We searched 11 crystals of space group R3m for a mean nearest-neighbour distance of 2.62 Å within 0.03 Å, calculating one candidate at a time with r2SCAN in VASP. Listed below is the mean atomic mass of each candidate, already known:

\begin{tabular}{lr}
\hline
candidate & mean atomic mass (u) \\
\hline
Al5As4P & 46.6 \\
ZnCuIN & 67.5 \\
NaCSN & 20.3 \\
GaHgSbTe & 129.9 \\
Si5Sn3C6 & 40.6 \\
Ga2In3Sb2As3 & 95.2 \\
Sn4Se3S5 & 72.7 \\
Al3Ga2As5 & 59.5 \\
B5As4N & 36.8 \\
AlCdPS & 50.6 \\
GaBP2 & 35.6 \\
\hline
\end{tabular}

Among crystals of space group R3m, a higher mean atomic mass has mostly gone with a larger mean nearest-neighbour distance in earlier results. The choice follows this. We start with AlCdPS, which gives 2.37 Å. Too low. Next is Sn4Se3S5, with the higher mean atomic mass of 72.7 u, giving 2.61 Å. This lies close enough to the target of 2.62 Å, which makes this crystal the answer.